We search among 11 crystals of space group Cmmm for one with a Young's modulus of 377.7 GPa within 10.0 GPa, computing one candidate after the other with PET-MAD-S 1.6 in UPET 0.3.1.

The table below lists the mean nearest-neighbour distance for each candidate, taken from earlier calculations.

| candidate | mean nearest-neighbour distance (Å) |
|---|---|
| InWO4 | 1.9760 |
| TiSiO4 | 1.8172 |
| TiSi | 2.6117 |
| Hf3TiN4 | 2.2236 |
| Tl4Br3Cl | 3.4056 |
| WMo2O9 | 1.8960 |
| Ti2TaNbN4 | 2.1454 |
| TiAl6W | 2.6804 |
| ThTiB4 | 2.0625 |
| TiAl6Mo | 2.6820 |
| Al7Ag | 2.8200 |

Earlier results for crystals of space group Cmmm show that those with a larger mean nearest-neighbour distance mostly have a lower Young's modulus. We use this to guide the choice.

A first calculation for TiAl6Mo yields 228.2 GPa.

We need a smaller mean nearest-neighbour distance and take ThTiB4, with 2.0625 Å. It returns 371.5 GPa.

With this the target 377.7 GPa is reached, and this crystal is our answer. The search uses two runs.